Target for Si3C (R3m): surface energy of 1.184 J/m², tolerance 0.010 J/m². The setting varied is thickness of a film with (11-20) faces. Calculations use PBEsol in VASP. The grid of settings is fixed at 5, 6.7, 8.3 and 10 Å, so every run has to use one of these.

First run at 10 Å gives 0.976 J/m².
Too low on the first run, which already used an extreme setting. The search can only continue on the opposite side. 8.3 Å gives 1.041 J/m².
Moving further in the same direction, to 6.7 Å: 1.131 J/m².
Continuing past the last setting, 5 Å gives 1.180 J/m².
This result is close enough to 1.184 J/m², and the search ends.